## A search of crystals that contain silicon for a given Debye temperature

The search covers 9 crystals that contain silicon for a Debye temperature of 476.70 K ± 10.00 K. Each candidate is calculated separately with PET-OMat-S in UPET 0.3.1. The volume per atom of each candidate is known from earlier calculations and is listed below.

```
candidate	volume per atom (Å³)
Ni2PtSi (Pmm2)	12.209
ZnSiN2 (R3m)	10.762
Si7Sn5 (Cm)	26.303
Zr2WSi2 (P4/mbm)	17.108
HfCo6Si3Ge3 (P-6m2)	12.556
Co3SiGe (Cmcm)	12.042
NbW2Si5Sn (Cm)	15.087
Ti3TaSi4 (Pmm2)	15.230
Si5Pb3 (Pmm2)	27.526
```

Among crystals that contain silicon, a larger volume per atom has mostly gone with a lower Debye temperature in earlier results. The search uses this to choose candidates.

HfCo6Si3Ge3 is calculated first and gives 510.60 K. The result is above target. Next is NbW2Si5Sn, with a larger volume per atom of 15.087 Å³, giving 504.99 K. Zr2WSi2 follows, chosen for its larger volume per atom of 17.108 Å³. Result: 478.30 K. The target is met within the tolerance, and this crystal ends the search.